For Ga3InAs3P (Pm), which strain along [010] under uniaxial stress gives a volume per atom of 23.240 Å³ within 0.010 Å³? Calculations with PBEsol in VASP answer this. The run grid is fixed at -2.25, -1.5, -0.75 and 0 %. Points between these settings cannot be run.

Run 1 at -2.25 % gives 23.058 Å³. The value so far is too low. Since stretching a crystal usually gives it more volume, the next setting is -1.5 %. It gives 23.153 Å³.

A linear estimate puts the target near -0.81 %. The run at -0.75 %, the nearest available, gives 23.246 Å³. The target was 23.240 Å³. This result is within the tolerance, so the search stops.